Screening films that contain cadmium by minimum direct gap

Using r2SCAN+D3(BJ) in the unnamed code, we calculate the minimum direct gap of 8 films that contain cadmium one after another until one reaches 1.422 eV within 0.080 eV.

Earlier calculations report the mean nearest-neighbour distance of all candidates, and the table below summarises these values.

```
candidate        crystal structure    film  mean nearest-neighbour distance (Å)
ZnCdSeS(11-20)                 R3m  12.0 Å                                2.396
CdSO4(100)                  Pmn2_1  16.3 Å                                1.602
CdF2(110)                 fluorite   9.5 Å                                2.285
CdCN2(11-20)                  R-3m  15.9 Å                                1.496
ScInCdO4(11-20)                R3m   8.5 Å                                2.080
BaCdPF(100)                 P4/nmm  10.9 Å                                2.584
Zn4CdTe4Se(100)               Imm2   6.4 Å                                2.541
ZnCd2Se2S(100)               I-4m2  10.5 Å                                2.466
```

Earlier results for films that contain cadmium show that those with a larger mean nearest-neighbour distance mostly have a smaller minimum direct gap, and this trend guides the choice among the candidates.

For CdSO4(100), the first candidate, we obtain a minimum direct gap of 4.120 eV.

The value exceeds the target, and we choose BaCdPF(100), whose mean nearest-neighbour distance is larger at 2.584 Å. It gives 1.403 eV.

With this result, the search finds the crystal that matches the target of 1.422 eV.